The question is which of 11 crystals that contain cadmium has a minimum optical phonon frequency of 104 cm⁻¹, within 3 cm⁻¹. Candidates were calculated one after another with LDA using VASP 6.6.1. The bulk modulus of each candidate, as known from earlier calculations, is listed in the following table.

| candidate | structure | bulk modulus (GPa) |
|---|---|---|
| CdGeN2 | R-3m | 204.5 |
| CdHgS2 | P-4m2 | 67.5 |
| ZnCdSn2O6 | R3 | 164.2 |
| Mg2CdCu | Heusler | 70.7 |
| ZnCd2Hg3Te6 | Cm | 47.3 |
| Cd2Sn2Se3S | R3m | 70.0 |
| Mg4CdO5 | Immm | 169.8 |
| InCdAg | Fmmm | 80.0 |
| SrCdO2 | R-3m | 127.9 |
| Cd4Te3Se | P-43m | 48.8 |
| In2Cd | antifluorite | 49.4 |

In the search, use was made of the tendency, seen in earlier results for crystals that contain cadmium, of a higher bulk modulus to go mostly with a higher minimum optical phonon frequency. The search was begun with ZnCd2Hg3Te6, for which 23 cm⁻¹ was obtained. This result is too low, so a candidate with a higher bulk modulus was taken next: ZnCdSn2O6, with a bulk modulus of 164.2 GPa. It gave 116 cm⁻¹. This result is too high, so a candidate with a lower bulk modulus was taken next: SrCdO2, with a bulk modulus of 127.9 GPa. It gave 106 cm⁻¹. This crystal is thus the one that was looked for, and no further candidates were calculated.